Finding the share of B replaced by C that gives TaZnB4 (Pmmm) the wanted lattice parameter a

We want the share of B replaced by C at which TaZnB4 (Pmmm) has a lattice parameter a of 3.039 Å, to within 0.003 Å. To find it we run PBE in the unnamed code at several settings. Runs are possible only at 0, 3.12, 6.25 and 12.5 %.

Our first setting is 12.5 %. It gives 3.003 Å.

The first run sat at one end of the available range and came out too low, so only settings on one side remain. The next run uses 3.12 % and gives 3.054 Å.

The linear estimate from the two latest results is about 5.9 %. At 6.25 %, the nearest available setting, the result is 3.039 Å.

The result lies within the tolerance, and we stop the search at this point.